This brief seeks the biaxial strain in the (010) plane that brings the in-plane stress of Sc7InN8 (C2/m) to -4.5 GPa within 0.4 GPa, using PET-MAD-S 1.6 in UPET. The choice of setting is confined to -1, -0.5, +0.5 and +1 %.

At +1 %, the first result is 4.3 GPa. Current value: too high. As more stretching needs more tensile stress, the search turns to -0.5 %, which returns -2.2 GPa. A linear estimate from the last two runs puts the target near -1.03 %. The closest setting available, -1 %, gives -4.6 GPa. The result is close enough to the target, and no further runs are needed.